**The mean nearest-neighbour distance across crystals that contain boron and the search for a target value**

Using PET-MAD-S 1.6 in UPET, we calculate the mean nearest-neighbour distance of 10 crystals that contain boron one by one until one reaches 2.3689 Å within 0.0300 Å.

The following table lists the mean atomic mass, known beforehand for every candidate.

| candidate | structure | mean atomic mass (u) |
|---|---|---|
| YSc4BN6 | P2/m | 30.3 |
| AlBSbAs | Pmc2_1 | 58.6 |
| GaBN2 | P3m1 | 27.1 |
| AlGaB2N4 | Cm | 21.8 |
| Mg3BN3 | P4/mmm | 18.0 |
| InB3P4 | P-43m | 33.9 |
| B4Sb3P | P-43m | 54.9 |
| AlInBP3 | Cm | 40.9 |
| AlInBSb3 | Cm | 86.3 |
| AlB3Sb2N2 | Cm | 41.4 |

The choice follows a trend in earlier results for crystals that contain boron: a higher mean atomic mass usually comes with a larger mean nearest-neighbour distance.

We begin with B4Sb3P, which gives 2.1147 Å. The result falls short of the target. We therefore pick AlInBSb3, whose mean atomic mass is higher at 86.3 u, and obtain 2.4488 Å. The result exceeds the target. We therefore pick AlBSbAs, whose mean atomic mass is lower at 58.6 u, and obtain 2.2736 Å. The search rule, applied to the results so far, puts the mean atomic mass of the wanted crystal between 58.6 u and 86.3 u. No remaining candidate has a mean atomic mass in that window, so the screening stops here. The nearest value comes from AlInBSb3, with 2.4488 Å.